# Searching crystals of space group P4_2/nmc for a target density

Which of 10 crystals of space group P4_2/nmc has a density of 5.820 g/cm³, within 0.100 g/cm³? The density is calculated with PBE+D3(BJ) in VASP 6.6.1, one candidate at a time. The candidates are listed below together with their known mean atomic masses.

```
candidate	mean atomic mass (u)
PbS2	90
HgI2	151
MnCl2	42
ZnCl2	45
ZrS2	52
GeS2	46
SiS2	31
CdCl2	61
SnS2	61
ZrSe2	83
```

Since earlier results for crystals of space group P4_2/nmc show a higher mean atomic mass mostly going with a higher density, the mean atomic mass is used to guide the choice. The search starts with ZnCl2, which gives a density of 3.133 g/cm³. The result lies below the target. The next candidate therefore has a higher mean atomic mass: PbS2, at 90 u, which gives 5.804 g/cm³. This is the crystal sought, since its result meets the target of 5.820 g/cm³.